This search looks for the biaxial strain in the (110) plane that gives BaSrTi2O6 (P4/mmm) a mean nearest-neighbour distance of 2.1182 Å, to within 0.0010 Å. Each run is a MACE-MPA-0+D3(BJ) calculation in MACE 0.3.16. Calculations are available only at -1.5, -1, -0.5 and 0 %.

A first calculation at 0 % yields 2.1316 Å. So far the value was too high. The search moved to -0.5 % because stretching a crystal usually moves its atoms apart. This run gave 2.1249 Å. By a linear estimate, the target lies at about -1.00 %. The run is made at -1 %, the nearest possible setting. It yields 2.1182 Å. This is close enough to the target. The search took three runs in all.

The table below lists all runs described above, in the order in which they were made.

| strain (%) | mean nearest-neighbour distance (Å) |
|---|---|
| 0 | 2.1316 |
| -0.5 | 2.1249 |
| -1 | 2.1182 |